The aim is to set the strain along [0001] under uniaxial stress so that ScGaCu2O4 (P-3m1) reaches a minimum optical phonon frequency of 34.90 cm⁻¹, to within 0.80 cm⁻¹. Calculations with PBEsol in VASP are used for this. Runs are only possible at -1.6, -0.8, 0, +0.8 and +1.6 %.

We start at −0.8 %. The result is 39.10 cm⁻¹. That is too high. A second point is needed to see the trend. At +0.8 % the value is 46.92 cm⁻¹. Fit a straight line to the last two points. It meets the target at about −1.66 %. So the next run is at −1.6 %, the nearest setting, and gives 35.27 cm⁻¹. That is close enough to 34.90 cm⁻¹. The search stops after three runs.